# Searching crystals that contain gallium for a wanted mean nearest-neighbour distance

Which of 11 crystals that contain gallium has a mean nearest-neighbour distance of 2.5752 Å, within 0.0100 Å? The mean nearest-neighbour distance was calculated with PBE+D3(BJ) in the unnamed code, one candidate at a time. The candidates are listed below together with their mean atomic mass, which was already available.

```
candidate,mean atomic mass (u)
Li3AlGa2S6 (C2),31.63
Ga2Tl2TeSe3 (R3m),114.09
GaS (zinc blende),50.89
Ga4TeS3 (P3m1),62.83
GaTlSeS (P-6m2),96.28
GaIn3Te2Se2 (P3m1),103.42
Ga2CdBi2 (Cmmm),133.96
Ga4GeS8 (C2/m),46.77
Al6Ga2Te2Se3S3 (P3m1),55.60
GaInTe2 (P-6m2),109.94
Ga2Tl2TeSe3 (P3m1),114.09
```

Within crystals that contain gallium, the mean atomic mass and the mean nearest-neighbour distance have mostly risen together in earlier results: a higher mean atomic mass, a larger mean nearest-neighbour distance. That helps decide where to look. The search begins with Ga4TeS3, which gives 2.4141 Å. Since the value is too low, the next candidate should have a higher mean atomic mass. That is GaIn3Te2Se2, at 103.42 u, and it yields 2.6963 Å. Drawing a straight line through the two most recent results gives a mean atomic mass of roughly 86.00 u. Among those left, GaTlSeS (96.28 u) is nearest, and its result is 2.5498 Å. The search aimed at 2.5752 Å and ends here without a hit. The results so far, together with the rule used to choose candidates, put the mean atomic mass of the wanted crystal between 96.28 u and 103.42 u. No untried candidate lies in that window. Of the crystals computed, GaTlSeS came closest, with 2.5498 Å.